For Hf2Pd (I4/mmm), we seek the biaxial strain in the (001) plane at which the c-axis product of resistivity and mean free path equals 12.84 ×10⁻¹⁶ Ω m² within 0.07 ×10⁻¹⁶ Ω m², using r2SCAN calculations in the unnamed code. For reference, the available settings are -1, -0.5, 0, +0.5 and +1 %, and no others.

The search starts at 0 %, with a result of 12.39 ×10⁻¹⁶ Ω m². With the value too low and only one point so far, we add a run at +0.5 %, which gives 12.84 ×10⁻¹⁶ Ω m². This falls within the tolerance, so the search is complete.